The task is to find the pressure at which the lattice parameter c of In2Cu2TeS3 (C2) reaches 5.55 Å, within 0.01 Å, using MACE-MPA-0+D3(BJ) calculations in MACE 0.3.16. The available settings were limited to 0, 1, 2, 3 and 4 GPa.

At 0 GPa, the first run yields 5.66 Å. So far the result is too high, and because pressure usually shortens the lattice parameters, the search moves to 1 GPa. There the calculation gives 5.62 Å. The last two runs, joined by a straight line, point to about 2.8 GPa. The run is made at 3 GPa, the nearest available setting, with a result of 5.55 Å. This is within the tolerance, and the search ends after three runs.